The aim is to find the pressure at which the lattice parameter a of HfWTe4 (P3m1) equals 3.6574 Å to within 0.0060 Å. I use rev-vdW-DF2 calculations carried out with Quantum ESPRESSO. I could only run calculations at 0, 2, 4 and 6 GPa, so the answer is restricted to these settings.

I begin at 0 GPa, where I find 3.7481 Å.

At this point my result was too high. It is known that pressure usually shortens the lattice parameters, so the next setting I chose was 4 GPa, and it yielded 3.6584 Å.

This matches the target of 3.6574 Å within the tolerance, so I stopped the search after two runs.